### Locating the biaxial strain in the (001) plane that gives ZrHf4CN4 (Imm2) a chosen density

This brief seeks the biaxial strain in the (001) plane that brings the density of ZrHf4CN4 (Imm2) to 12.561 g/cm³ within 0.020 g/cm³, using MACE-MPA-0 in MACE 0.3.16. The available settings are limited to -2.4, -1.6, -0.8 and 0 %.

First run: 12.198 g/cm³ at 0 %.

The value so far is too low. Since stretching a crystal usually lowers its density, the next setting is -1.6 %, which gives 12.444 g/cm³.

By a linear estimate the target lies at about -2.36 %. The nearest setting is -2.4 %, and it returns 12.568 g/cm³.

The result is close enough to the target, and no further runs are needed.